From a set of 12 zinc-doped crystals, a crystal with a maximum gap near the Fermi level of 1.44 eV, allowing a deviation of 0.20 eV, is to be found. Each candidate is calculated individually in the unnamed plane-wave code at the r2SCAN level.

For each candidate, the change in volume per atom obtained in earlier calculations is shown below.

\begin{tabular}{lrrr}
\hline
candidate & crystal structure & defect & change in volume (\%) \\
\hline
NbAlO4 & Pbcn & Zn-doped, cell of 48 atoms & 1.181 \\
GaCd2AgTe4 & I-42m & Zn-doped, cell of 32 atoms & -0.437 \\
YGaO3 & Pnma & Zn-doped, cell of 40 atoms & 0.544 \\
Ga3InAs4 & Amm2 & Zn-doped, cell of 32 atoms & -1.783 \\
LiSiBO4 & I-4 & Zn-doped, cell of 35 atoms & 5.752 \\
LiAlO2 & P4\_12\_12 & Zn-doped, cell of 32 atoms & 3.126 \\
Cu2HgSiTe4 & I-42m & Zn-doped, cell of 40 atoms & -1.003 \\
AlAgTe2 & I-42d & Zn-doped, cell of 32 atoms & 0.132 \\
MgCd5Te6 & P3m1 & Zn-doped, cell of 36 atoms & -1.159 \\
GaIn3P4 & Cm & Zn-doped, cell of 32 atoms & -1.750 \\
TaInO4 & P2/c & Zn-doped, cell of 24 atoms & -1.483 \\
InAgS2 & Fdd2 & Zn-doped, −1\% biaxial strain in the (110) plane, cell of 32 atoms & -0.170 \\
\hline
\end{tabular}

For zinc-doped crystals, it is known from earlier results that a larger change in volume per atom is mostly accompanied by a larger maximum gap near the Fermi level. This trend is used to select the next candidate. The calculation of Zn-doped LiAlO2 is carried out first and gives 4.58 eV. The last result exceeds the target. A candidate with a smaller change in volume per atom is therefore calculated: Zn-doped GaCd2AgTe4 (-0.437 %), which yields 1.00 eV. From the last two results, a linear estimate points to a change in volume per atom of roughly 0.001 %. Among those left, Zn-doped AlAgTe2 is closest with 0.132 %. It returns 1.45 eV. This is within the tolerance around the target of 1.44 eV, so this crystal is the one sought. The search is ended after three runs.